### Cu2O (Pn-3m): setting the band gap by changing the share of O replaced by Se

This search looks for the share of O replaced by Se at which the band gap of Cu2O (Pn-3m) comes to 1.14 eV, within 0.02 eV. Each run uses PBEsol in Quantum ESPRESSO 7.5. Only the values 0, 25, 50 and 75 % can be sampled in the calculations.

At 75 %, the first run gives 1.20 eV. Run one used the outermost setting, and the value came out too high. The remaining settings are all on one side. The search moved to 25 %. This run gave 0.75 eV.

Since the target falls between the values at 25 % and 75 %, the next run is at 50 %. It gives 1.14 eV. This value is close enough to the target. The search is complete after three runs.